Among 12 crystals of space group Pm, we want one with a minimum optical phonon frequency of 102.07 cm⁻¹, accepting a deviation of up to 4.00 cm⁻¹. The candidates are run one by one with PBE in the unnamed plane-wave code.

For each candidate, the mean nearest-neighbour distance is known from previous calculations, as listed below.

\begin{tabular}{lr}
\hline
candidate & mean nearest-neighbour distance (Å) \\
\hline
CaZn3O4 & 2.01 \\
ScGa2InN4 & 2.01 \\
Si2GeN4 & 1.76 \\
Ga4SbAsP2 & 2.44 \\
Ga3InN4 & 1.99 \\
La2YScO6 & 2.15 \\
Al4SbAsP2 & 2.44 \\
InCuAgSn & 2.71 \\
TaNb3P4 & 2.45 \\
ScAlGa2N4 & 1.95 \\
Al3SbAs2 & 2.51 \\
In4SbAsP2 & 2.63 \\
\hline
\end{tabular}

Within crystals of space group Pm, earlier results link a larger mean nearest-neighbour distance to a lower minimum optical phonon frequency in most cases. This relation shapes the choice of candidates.

A first run for TaNb3P4 yields 71.21 cm⁻¹.

The target lies higher, so we went to a crystal with a smaller mean nearest-neighbour distance: La2YScO6, at 2.15 Å, which gives 82.74 cm⁻¹.

Too low. We therefore moved to a smaller mean nearest-neighbour distance and took Ga3InN4, with 1.99 Å. It yields 103.05 cm⁻¹.

This crystal meets the target within the tolerance, so no further candidates were needed after three runs.